Finding a crystal with the wanted effective electron mass among crystals of two elements

To find which of 11 crystals of two elements had an effective electron mass of 0.27 mₑ (tolerance 0.02 mₑ), I calculated the effective electron mass candidate by candidate using the unnamed plane-wave code with PBE. I started from the minimum direct gap values that earlier calculations had produced for the candidates:

```
candidate         minimum direct gap (eV)
RbBr (rock salt)                      4.2
ZnTe (wurtzite)                       1.1
Si3Ge (P3m1)                          0.6
Ta2O5 (Pmmn)                          3.0
Na2O (Pnma)                           1.8
WO3 (P6/mmm)                          1.4
SrSe (rock salt)                      2.8
ZrO2 (P4_2/nmc)                       4.1
CdS (P3m1)                            1.1
BN (wurtzite)                         8.2
SiO2 (C222_1)                         5.5
```

Earlier results for crystals of two elements showed that those with a larger minimum direct gap mostly had a larger effective electron mass, so I used that to guide the choice.

The first candidate was BN, and its effective electron mass came out as 0.42 mₑ.

Since the value was too high, I went for SiO2, with a smaller minimum direct gap of 5.5 eV. It came out at 0.55 mₑ.

The step to SiO2 led away from the target, against expectation, so the minimum direct gap did not tell the whole story. The search continued. Since the value was too high, I went for SrSe, with a smaller minimum direct gap of 2.8 eV. It came out at 0.40 mₑ.

The result was above the target, so the next candidate needed a smaller minimum direct gap. I chose WO3 (1.4 eV), which gave 0.26 mₑ.

The result was within the tolerance, so the search among the crystals ended here after four runs.